The aim is to find the biaxial strain in its plane at which the minimum direct gap of W3Se5S (single layer) reaches 1.43 eV, within 0.01 eV. This is determined by calculations with revPBE in GPAW. The set of admissible settings is restricted to 0, +0.5, +1 and +2 %.

A first calculation is carried out at 0 %. It gives 1.55 eV.

With the first run placed at the limit of the range and its value above the target, the choice of direction is fixed. The workflow proceeds to +0.5 %, for which the result is 1.49 eV.

From the last two points, a linear estimate puts the target at roughly +1.00 %. Using +1 %, the nearest available setting, the calculation gives 1.43 eV.

With 1.43 eV at +1 %, the target is reached, and no further runs are required.